We look for the strain along [100] under uniaxial stress at which the volume per atom of CuCl (I4_1/amd) equals 20.823 Å³, allowing a tolerance of 0.007 Å³. The answer comes from calculations with PET-MAD-S 1.6 in UPET 0.3.1. The data set covers the settings 0, +0.8, +1.6 and +2.4 % and no others.

A first calculation at +1.6 % yields 20.919 Å³. The value so far is too high. Since stretching a crystal usually gives it more volume, the next setting to try is 0 %, which gives 20.819 Å³.

This meets the target within the tolerance, and the search stops after two runs. If one interpolates between the calculated points, 20.823 Å³ itself would be reached near +0.064 %.